## The band gap of crystals that contain barium and a search for a chosen value

Here we search 12 crystals that contain barium for one whose band gap comes to 4.932 eV within 0.200 eV. Calculations with r2SCAN in GPAW are run for one candidate at a time. Keep in mind that a different method, LDA, was used to relax the crystal structures before these calculations were done. The table below gives the known mean atomic mass of each candidate.

| candidate | structure | mean atomic mass (u) |
|---|---|---|
| BaPtAs | P6_3/mmc | 135.8 |
| BaSrPt2As2 | P-3m1 | 127.5 |
| BaAuTeF | P4/nmm | 120.2 |
| BaSrHf2O6 | Amm2 | 67.8 |
| BaCuSF | P4/nmm | 63.0 |
| BaCuP | P6_3/mmc | 77.3 |
| BaSrHfTiO6 | Pmm2 | 54.7 |
| Ba4ZrSnO8 | C2/m | 63.4 |
| Ba4HfSnO8 | C2/m | 69.6 |
| Ba2HfTiO6 | P4mm | 59.7 |
| Ba2ZrSnO6 | Fm-3m | 58.1 |
| BaCuTeF | P4/nmm | 86.9 |

Earlier results for crystals that contain barium show that those with a higher mean atomic mass mostly have a smaller band gap. We used this to guide our choice of candidates. We start with Ba4HfSnO8. Its band gap is 3.908 eV. That is too low. The next candidate should have a lower mean atomic mass, so we choose Ba2ZrSnO6, with 58.1 u, and obtain 5.059 eV. That matches the target of 4.932 eV, and so this crystal is the one sought. The search took two runs in total.